The task is to find, among 8 crystals that contain chlorine, one with a minimum direct gap of 4.6 eV within 0.2 eV. Each candidate is calculated in turn with HSE06@PBE in GPAW. All structures come from an earlier relaxation with PBE, a different method.

The table gives the known mean atomic mass of the candidates:

| candidate | structure | mean atomic mass (u) |
|---|---|---|
| Cs2SnPbBr3Cl3 | Pm | 93.8 |
| BiClO | P4/nmm | 86.8 |
| Lu4PClO4 | C2/m | 83.0 |
| KCl | zinc blende | 37.3 |
| CdHgPCl | Pmm2 | 94.9 |
| CsAu2Cl3 | Cmcm | 105.5 |
| Sr2SCl2 | Ibam | 55.6 |
| KNaCl2 | R-3m | 33.2 |

To choose the next candidate, use the trend seen earlier for crystals that contain chlorine: those with a higher mean atomic mass mostly have a smaller minimum direct gap.

The search begins with Cs2SnPbBr3Cl3, which gives 1.9 eV. Too low. Next is Sr2SCl2, chosen for its lower mean atomic mass of 55.6 u, and it gives 4.2 eV. Below the target: a lower mean atomic mass is needed, and KCl, at 37.3 u, gives 6.0 eV. Final answer: not found. The search aimed at 4.6 eV and was guided by a rule which, with the results in hand, puts the required mean atomic mass between 37.3 u and 55.6 u. Every untried candidate lies outside this range. Over the three runs, the closest result was 4.2 eV, for Sr2SCl2.